This search determines which of 13 crystals that contain indium reaches an effective hole mass of 0.32 mₑ within 0.03 mₑ. The effective hole mass is obtained with SCAN+rVV10 in VASP, for one candidate per run. Table: band gap of each candidate, taken from earlier calculations.

\begin{tabular}{lrr}
\hline
candidate & structure & band gap (eV) \\
\hline
Al2InSi3C3N3 & P31m & 3.35 \\
ScInSeS & R3m & 0.63 \\
YInSeS & R3m & 1.28 \\
In3AsP2 & I-4m2 & 0.62 \\
AlGaIn4N6 & P3m1 & 0.54 \\
InAg2BSe4 & I-4 & 0.88 \\
InB4Sb4P & I-4 & 0.86 \\
InBiSe3 & R3m & 0.90 \\
AlGaInP3 & P3m1 & 1.46 \\
MgGaInS4 & R3m & 1.23 \\
InBiS3 & R3m & 1.35 \\
LiIn3Sb2Te2 & P-4m2 & 0.38 \\
In3AsP2 & P-4m2 & 0.62 \\
\hline
\end{tabular}

Selection rule, valid for crystals that contain indium: a larger band gap mostly indicates a larger effective hole mass, according to earlier results.

For InBiSe3, the first crystal calculated, the effective hole mass comes out as 0.47 mₑ.

Since the value exceeds the target, the search moves to a smaller band gap. AlGaIn4N6, at 0.54 eV, gives 0.22 mₑ.

Assuming a linear relation between the last two points gives 0.68 eV. The remaining candidate closest to this in band gap is ScInSeS (0.63 eV). Its value is 0.33 mₑ.

This crystal meets the criterion, which concludes the search.